Target band gap in crystals that contain tin: candidate search

11 crystals that contain tin are candidates. Goal: band gap 2.0 eV within 0.2 eV. The band gap of each is computed in turn with mBJ in VASP. The calculations use structures relaxed earlier with r2SCAN.

Candidates, with mean atomic mass as already known:

```
candidate           mean atomic mass (u)
MgSnS3 (Cm)                           48
SrTi2SnO6 (P4/mmm)                    40
KLaZrSnO6 (I-4)                       48
Sr2SnPbO6 (I4/m)                      60
SrSnO3 (Cmcm)                         51
NaLaSn2O6 (I-42m)                     50
Si2Ge9Sn (Cm)                         69
SnS (Cmcm)                            75
GeSn2Te3 (P-3m1)                     115
Ba3Hf2SnO9 (P-3m1)                    69
Zn2SiSnO6 (R3)                        37
```

Among crystals that contain tin, a higher mean atomic mass mostly goes with a smaller band gap, according to earlier results. The search uses this.

The first candidate is Si2Ge9Sn, with a band gap of 0.4 eV.

Below target. NaLaSn2O6, whose mean atomic mass is lower at 50 u, gives 3.7 eV.

A straight line through the last two results puts the target at a mean atomic mass of about 60 u. Nearest among those left: Sr2SnPbO6 (60 u), giving 1.9 eV.

With a target of 2.0 eV, this crystal meets the criterion, and no further crystals are needed.